This page records a search for the biaxial strain in the (111) plane at which the density of Fe (bcc) comes to 8.197 g/cm³, with a tolerance of 0.030 g/cm³. All runs use LDA in CP2K 2026.2. We can run calculations at 0, +1.5, +3 and +4.5 % and at no other settings.

Starting at 0 %, the result is 8.739 g/cm³. The value so far is too high. Since stretching a crystal usually lowers its density, the next run moves to +1.5 %, which gives 8.570 g/cm³. On a straight line through the two most recent points, the target would be met at about +4.8 %. The closest available setting, +4.5 %, gives 8.206 g/cm³. This is within tolerance. The answer is +4.5 %, where the value is 8.206 g/cm³, found after three runs.